Among 12 crystals that contain selenium, the aim is one with a static permittivity of 6, give or take 1. The static permittivity is calculated with PBE+D3(BJ) in the unnamed plane-wave code for one candidate after another. Previous calculations supply the band gap for all of the candidates, collected here.

\begin{tabular}{lr}
\hline
candidate & band gap (eV) \\
\hline
WSe2 (P6\_3/mmc) & 0.869 \\
SiSeS (P3m1) & 0.598 \\
MoTeSe (R3m) & 0.567 \\
Hf3SeS5 (P31m) & 0.744 \\
MoSe2 (P6\_3/mmc) & 0.737 \\
SiSe2 (Ibam) & 1.483 \\
WTeSe (P6\_3mc) & 0.700 \\
Si2SeS3 (Cm) & 2.289 \\
Al2SeS (P-3m1) & 1.222 \\
WMoSe4 (P-6m2) & 0.787 \\
ZnSe (P4/nmm) & 1.560 \\
WSeS (P6\_3mc) & 0.811 \\
\hline
\end{tabular}

Previous results offer a hint for crystals that contain selenium: where the band gap is larger, the static permittivity is mostly lower.

The search starts with MoSe2, which gives 15. Above the target, then. Next in line is SiSe2, chosen for its larger band gap of 1.483 eV, and it gives 7. This is the crystal the search was looking for, found after two runs.